### Density of TiNiGe (half-Heusler) as a function of share of Ti replaced by Zr

At which share of Ti replaced by Zr does the density of TiNiGe (half-Heusler) reach 6.779 g/cm³, within 0.030 g/cm³? We answer this with calculations using MACE-MPA-0+D3(BJ) in MACE 0.3.16. For this question, the set of allowed settings is fixed: 0, 25, 50, 75 and 100 %.

Run 1 is at 25 % and gives 6.976 g/cm³. This is too high. One run does not show which direction to go, so a second run is made at 50 %. It gives 7.147 g/cm³. That step was in the wrong direction. A run at 0 %, on the other side, gives 6.794 g/cm³. The result meets the target of 6.779 g/cm³ within the tolerance. The search stops here.

For reference, the runs described so far are given below in the order of calculation.

```
share replaced (%)  density (g/cm³)
25                            6.976
50                            7.147
0                             6.794
```